Using PET-OMat-S in UPET 0.3.1, runs on Al2Co4Si3Ge (Cm) are made at several values of pressure until the lattice parameter a comes to 11.36 Å, within 0.01 Å. Only the settings 0, 5, 10 and 15 GPa were available for the calculations.

The initial run at 0 GPa returned 11.59 Å. It is known that pressure usually shortens the lattice parameters. As the present value is too high, the search moved to 10 GPa, which gave 11.40 Å.

The target was approached but not reached. The next run was therefore made further along, at 15 GPa, and it gave 11.33 Å. The target of 11.36 Å is bracketed by the results for 10 GPa and 15 GPa, which are neighbours among the available settings. Both miss the tolerance, so no setting is accepted. The result for 15 GPa is the closest, at 11.33 Å. By linear interpolation the target would be reached at about 12.9 GPa.